# Searching over the biaxial strain in the (100) plane for a target density in Fe3Ni4 (C2/m)

For Fe3Ni4 (C2/m), which biaxial strain in the (100) plane gives a density of 8.619 g/cm³, to within 0.030 g/cm³? Calculations with PET-OMat-S, run in UPET, will tell us. Calculations are possible at -3, -2, -1 and 0 %, but not at any setting in between.

We start at 0 %, which gives 8.539 g/cm³.

At this stage the value is too low. We know that stretching a crystal usually lowers its density, so we move to −1 % and obtain 8.635 g/cm³.

This result is close enough to the target, so no further runs are needed.